Which biaxial strain in the (0001) plane gives Ti2CN (R-3m) a mean nearest-neighbour distance of 2.1718 Å, within 0.0020 Å? We address this with r2SCAN calculations in GPAW 26.7.0. Calculations are available only at 0, +1, +2 and +3 %.

Our first run uses 0 % and returns 2.1392 Å.

The result to date is too low. The next step follows from the fact that stretching a crystal usually moves its atoms apart. Setting +1 % gives 2.1501 Å.

A linear estimate places the target near +3.0 %. The closest available setting is +3 %. The run gives 2.1722 Å.

This is within the tolerance, so no further run is needed.